Which pressure brings the density of Li2TaNbO6 (R3) to 6.126 g/cm³, within 0.010 g/cm³, can be answered with MACE-MPA-0+D3(BJ) calculations in MACE 0.3.16, and that is what was done here. The calculations can only be done at 0, 1.5, 3, 4.5 and 6 GPa, not at values in between.

The search begins at 1.5 GPa, which gives 6.054 g/cm³. At this point the result is too low. We know that pressure raises the density, so the search moves to 3 GPa, and that run gives 6.123 g/cm³. That meets the target within the tolerance, so we can stop here.